Which of 14 point defects in crystals that contain hafnium has a maximum gap near the Fermi level of 0.575 eV, within 0.100 eV? To answer this, candidates are calculated one after another with PBEsol in GPAW. The table below lists the distance to the site's neighbours of every candidate, taken from earlier calculations.

```
candidate	crystal structure	defect	mean distance to neighbours (Å)
ZrHfO4	P2_1/m	In-doped, cell of 24 atoms	2.22
HfSiC2	R3m	Al-doped, cell of 28 atoms	2.11
HfTiO4	Pmma	12.5% Pd	2.01
HfSiO4	F-43m	B-doped, cell of 24 atoms	1.46
Zr3HfO8	Pmm2	Y-doped, cell of 24 atoms	2.24
HfTi3O8	Cmmm	6.25% N	2.03
Hf3Se2S4	–	25% Br, sheet	2.78
HfSe2	–	12.5% Br, sheet	2.77
ZrHfGe2O8	I-4m2	Sb-doped, cell of 36 atoms	1.93
HfO2	P4_2/nmc	25% Si, +3% biaxial strain in the (001) plane	1.70
HfSeS	–	8.33% I, sheet	3.00
SrHfO3	cubic perovskite	Ti-doped, cell of 40 atoms	1.98
HfTiAl4O10	Amm2	10% N	2.09
Hf3Se5S	–	As-doped, sheet, cell of 36 atoms	2.62
```

The choice was guided by earlier results for point defects in crystals that contain hafnium, among which those with a larger distance to the site's neighbours mostly have a smaller maximum gap near the Fermi level.

For the first candidate, Y-doped Zr3HfO8, the result is 4.079 eV. The value lies above the target. The next candidate, HfSeS with 8.33% I, has a larger distance to the site's neighbours of 3.00 Å and gives 0.633 eV. This is within the tolerance, and the search ended after two runs with this crystal.